Out of 13 crystals that contain sulfur, we wanted the one whose band gap is 1.0 eV, give or take 0.1 eV. Each candidate was calculated in turn with B1WC, using VASP. The structures were not relaxed with the same method. That step had been done with HSE06 beforehand.

What we did know from the start is the mean atomic mass of each crystal:

| candidate | structure | mean atomic mass (u) |
|---|---|---|
| GaCuS2 | I-42d | 49 |
| MgSn2S3 | Immm | 60 |
| Mg5HgSe2S4 | P3m1 | 51 |
| LiGaS2 | I-42d | 35 |
| AlAgS2 | I-42d | 50 |
| MgCd2S3 | Immm | 58 |
| GaCdAsS | R3m | 72 |
| BaCa2PbBiSbS | I4mm | 112 |
| AgGaS2 | I-42d | 60 |
| SnS2 | Fd-3m | 61 |
| AlAgS2 | P3m1 | 50 |
| GaAuS2 | I-42d | 83 |
| AlCdAsS | R3m | 62 |

For crystals that contain sulfur, earlier results suggest a trend: the mean atomic mass and the band gap tend to move in opposite directions, so those with a higher mean atomic mass mostly have a smaller band gap. This guides which one to pick.

Starting with GaCuS2, the calculated band gap is 2.0 eV. This is more than the target, which points toward a higher mean atomic mass. GaCdAsS, with 72 u, gives 1.4 eV. From a linear estimate based on the last two results, a mean atomic mass of about 87 u is needed. Among the remaining crystals GaAuS2, at 83 u, is nearest to that. It gives 0.9 eV. That is close enough to 1.0 eV, so the search stops with this crystal.